**Finding the biaxial strain in the (0001) plane that gives AlGaCu2O4 (P-3m1) a chosen minimum direct gap**

Sought: the biaxial strain in the (0001) plane at which AlGaCu2O4 (P-3m1) has a minimum direct gap of 2.011 eV, within 0.005 eV. Calculations with PBE in VASP. Runs are possible only at -3, -2, -1 and 0 %.

First run at 0 % gives 1.936 eV. -2 % is tried next, as the first run, made at the outermost setting, came out too low and left settings on one side only. Result: 2.012 eV. That matches 2.011 eV within tolerance, and the search stops here, after two runs.